### Finding the strain along [100] under uniaxial stress that gives Na2LaYO4 (C2/m) a chosen band gap

Using FLEUR with LDA (VWN), we search for the strain along [100] under uniaxial stress at which the band gap of Na2LaYO4 (C2/m) equals 3.86 eV within 0.01 eV. The crystal structures had been relaxed with r2SCAN before these calculations were carried out. Calculations are possible at -3, -2, -1 and 0 %, but not at any setting in between.

We start at 0 %, which gives 3.81 eV. At the extreme setting the value is too low. With no setting further out to try, the search has to continue on the opposite side, and −1 % is the next candidate. Its result is 3.85 eV. This is within the tolerance, so the search stops here.